**Using biaxial strain in the (0001) plane to adjust the mean nearest-neighbour distance of TaCrSe2S2 (P3m1)**

Calculations with rev-vdW-DF2 in Quantum ESPRESSO are used to answer one question: at which biaxial strain in the (0001) plane does TaCrSe2S2 (P3m1) reach a mean nearest-neighbour distance of 2.4299 Å, within 0.0010 Å? The available settings are limited to -1.5, -0.75, 0, +0.75 and +1.5 %. Other settings cannot be computed.

Our first run is at +1.5 %. It yields 2.4473 Å. Here the result is too high. Since stretching a crystal usually moves its atoms apart, we can tell where to look rather than guess. The next run uses 0 %, and it yields 2.4355 Å. From the last two points, a straight line predicts the target at roughly −0.71 %. At −0.75 %, the nearest available setting, we get 2.4297 Å. The result lies within the tolerance, so no further runs are needed.

The following table sums up the runs. They are listed in the same order as they were performed.

| strain (%) | mean nearest-neighbour distance (Å) |
|---|---|
| 1.5 | 2.4473 |
| 0 | 2.4355 |
| −0.75 | 2.4297 |